This search asks which of 17 crystals of four elements reaches an elastic constant C11 of 310.3 GPa, within 10.0 GPa. We use MACE-MPA-0 in MACE and calculate one candidate at a time.

For each candidate, the formation energy is known from previous calculations. These values are collected here.

```
candidate,formation energy (eV/atom)
La2AlGaO6 (R-3),-3.1493
ZrHfTi2N4 (P4mm),-1.7422
TiCuPtMo9 (P4mm),0.1119
Al3SbAsP (P3m1),-0.3671
Nb4CS2N (P-3m1),-0.9075
LaSmCuO4 (I4mm),-2.7817
La2AgAu4Sn (R-3m),-0.6701
SrHfSi3O9 (P-6c2),-3.2292
In8Sb3As3P2 (P3m1),-0.1673
TiAlCN (R3m),-0.8293
In4SbP2N (R3m),0.0439
Al4FeHgS8 (F-43m),-0.7972
ZrTi2NbO8 (I-4m2),-3.0133
LiYHf2O6 (P4/mmm),-3.2618
AgAuPdSn (R-3m),-0.1858
ZrHfSi2S8 (I-4m2),-0.9725
BaTa2PbO6 (P4/mmm),-2.6151
```

For crystals of four elements, earlier results show that the formation energy and the elastic constant C11 mostly move in opposite directions, so that a higher formation energy goes with a lower elastic constant C11. We used this trend to pick the next candidate. We begin the search with SrHfSi3O9 and obtain an elastic constant C11 of 163.0 GPa. That is too low. The next candidate should have a lower formation energy, so we choose LiYHf2O6, with -3.2618 eV/atom, and obtain 313.7 GPa. So this is the crystal that was sought, and the search ends at this point.